Which of 14 films with (100) faces that contain oxygen has an ionisation energy of 8.1 eV, within 0.2 eV? Candidates are calculated one by one with PBEsol in VASP 6.6.1. Mean nearest-neighbour distance of the candidates, from earlier calculations:

```
candidate       crystal structure    film  mean nearest-neighbour distance (Å)
ZnSiO3(100)                  C2/m  17.6 Å                               1.8004
GeSnO4(100)                 I-4m2   7.8 Å                               1.8906
LaCuSO(100)                P4/nmm   7.9 Å                               2.2531
BaSrZr2O6(100)              I-42m   5.8 Å                               2.1024
In2O3(100)                   C2/m  11.6 Å                               2.0891
SnO2(100)                P4_2/mnm  11.9 Å                               2.0449
Bi2SO2(100)                I4/mmm   3.8 Å                               2.2510
LaZnSbO(100)               P4/nmm   8.4 Å                               2.4440
GaPO4(100)                    I-4   4.9 Å                               1.5818
LiCuO2(100)                  C2/m   5.0 Å                               1.8935
Al2O3(100)                   C2/m  22.9 Å                               1.7908
Ga2O3(100)                   C2/m   6.0 Å                               1.8661
BSbO4(100)                    I-4   4.8 Å                               1.5034
CaLi2SiO4(100)              I-42m   7.6 Å                               1.7888
```

Guide for the selection: in earlier results for films with (100) faces that contain oxygen, mean nearest-neighbour distances and ionisation energies mostly move in opposite directions.

1. GeSnO4(100) is run first and gives 6.8 eV.
2. The result is below target, so GaPO4(100), with a smaller mean nearest-neighbour distance of 1.5818 Å, is next. It gives 8.2 eV.

Match found after two runs: this is the crystal that was sought.